Using r2SCAN+D3(BJ) in VASP, we look for the biaxial strain in the (001) plane that brings the in-plane stress of Mo2SeS3 (P2_1/m) to -3.80 GPa, with a tolerance of 0.70 GPa. The available settings are limited to -2.4, -1.2, +1.2 and +2.4 %.

The first calculation is done at +2.4 %. It comes out at 6.00 GPa.

Our current value is too high, and more stretching needs more tensile stress. The search therefore moves to -1.2 %, which gives -3.41 GPa.

The result is close enough to the target, so we are done after two runs.